Sought among 10 crystals of space group I4/mmm that contain phosphorus: an elastic constant C44 of 25.1 GPa, within 2.0 GPa. Candidates are calculated one at a time with PET-OMAD-S in UPET 0.3.1.

From previous calculations, the candidates have the following volumes per atom:

| candidate | volume per atom (Å³) |
|---|---|
| BaZn2P2 | 20.51 |
| YRu2P2 | 15.23 |
| CaRh2P2 | 15.26 |
| CaPd2P2 | 16.28 |
| CaNi2P2 | 13.83 |
| BaFe2P2 | 17.26 |
| KRh2P2 | 19.41 |
| SrPd2P2 | 17.15 |
| BaPd2P2 | 18.37 |
| CaRu2P2 | 15.62 |

Previous results for crystals of space group I4/mmm that contain phosphorus mostly pair a larger volume per atom with a lower elastic constant C44, and candidates are chosen accordingly.

Starting with CaRh2P2: elastic constant C44 81.1 GPa.

Above the target, so a larger volume per atom is tried next. KRh2P2, at 19.41 Å³, gives 23.8 GPa.

Match found after two runs: this crystal meets 25.1 GPa within tolerance.